Task: find the share of Na replaced by Ag that gave Na3CuI4 (P-43m) a volume per atom of 34.32 Å³, to within 0.30 Å³. The calculations were done with PBE in the unnamed plane-wave code. Runs could be carried out only at 0, 33.3, 66.7 and 100 %, so the search was restricted to these settings.

We began at 66.7 % and obtained 36.00 Å³.

As the first value was too high and its trend unknown, a second run was made at 33.3 %, which gave 38.16 Å³.

From the last two runs, a linear estimate put the target at about 93 %. The nearest setting we could use was 100 %. It gave 34.14 Å³.

The value was within the tolerance of the target, which ended the search.